## A crystal with the wanted density of states near the Fermi level among crystals of space group P-62m

The question was which of 13 crystals of space group P-62m has a density of states near the Fermi level of 0.517 states/eV per atom, within 0.020 states/eV per atom. I calculated the density of states near the Fermi level one candidate at a time with WC in SIESTA.

From calculations done before, the mean nearest-neighbour distance of each candidate is as follows:

```
candidate  mean nearest-neighbour distance (Å)
Sc3TiO6                                   1.95
NbMnSi                                    2.45
La3TiO6                                   2.13
Pt2Si                                     2.44
TaMo2N3                                   2.19
NbCrSi                                    2.47
NbReSi                                    2.53
ZrNiSn                                    2.64
YGaPt                                     2.76
Ni2Si                                     2.34
Pd2Si                                     2.47
YMgPt                                     2.83
Sc6FeSb2                                  2.80
```

For crystals of space group P-62m, previous results suggest that the mean nearest-neighbour distance and the density of states near the Fermi level mostly rise together. Candidates with a larger mean nearest-neighbour distance should therefore have a higher density of states near the Fermi level, and I chose on that basis.

The first candidate was Sc3TiO6, and its density of states near the Fermi level came out as 0.478 states/eV per atom. Too low, so I picked La3TiO6, whose mean nearest-neighbour distance of 2.13 Å is larger. Its result was 0.444 states/eV per atom. Contrary to the rule of thumb, La3TiO6 ended up further from the target, so other things besides the mean nearest-neighbour distance matter too. Since the result was too low, I moved to a crystal with a larger mean nearest-neighbour distance, TaMo2N3 (2.19 Å), and got 0.534 states/eV per atom. Since this is within the tolerance, this crystal is the answer, found after three runs.